The aim was to find, among 10 films with (100) faces that contain silicon, a crystal whose work function equals 4.37 eV to within 0.03 eV. Each candidate was calculated in turn using PBE in VASP.

Values of mean nearest-neighbour distance for each candidate, taken from earlier calculations, are listed below.

| candidate | crystal structure | film | mean nearest-neighbour distance (Å) |
|---|---|---|---|
| AlPd4Si3(100) | – | 11 Å, Al at the surface | 2.44 |
| NiRuSi2(100) | P2_1 | 13.8 Å | 2.38 |
| NbW2Si6(100) | C2/m | 12.0 Å | 2.58 |
| W2MoSi6(100) | C2/m | 7.9 Å | 2.55 |
| TiTaSi4(100) | Amm2 | 7.1 Å | 2.48 |
| CoMoSi(100) | Pnma | 12.1 Å | 2.35 |
| Co2IrRuSi4(100) | – | 9 Å, Ir at the surface | 2.32 |
| ZrPtSi2(100) | Pmn2_1 | 12.3 Å | 2.56 |
| LaSi(100) | Cmcm | 9.2 Å | 2.76 |
| CeNi2SiGe(100) | I4mm | 4.1 Å | 2.37 |

Among films with (100) faces that contain silicon, earlier results show that a larger mean nearest-neighbour distance generally goes with a smaller work function. This trend guided the choice of candidates.

The search started with Co2IrRuSi4(100), yielding 4.68 eV. With the result above the target, the search moved to AlPd4Si3(100), whose mean nearest-neighbour distance is larger at 2.44 Å, and obtained 4.23 eV. Joining the last two results by a straight line gives a mean nearest-neighbour distance of approximately 2.40 Å for the target. The candidate nearest to this, NiRuSi2(100) (2.38 Å), returned 4.36 eV. As the value lies within the tolerance, this is the crystal sought, found after three runs.